The task is to find the pressure at which the lattice parameter a of ZrTi2TaSi4 (Pmm2) reaches 3.625 Å, within 0.003 Å. This is determined by calculations with PET-OMat-S in UPET. Permitted settings for the runs: 0, 3, 6, 9 and 12 GPa.

A first calculation at 12 GPa yields 3.593 Å. The last value is too low. Because pressure usually shortens the lattice parameters, the search moves to 9 GPa. The result there is 3.610 Å. A straight line through the last two runs reaches the target at about 6.4 GPa. The nearest available setting is 6 GPa, which gives 3.626 Å. The deviation from the target is within the tolerance, which ends the search.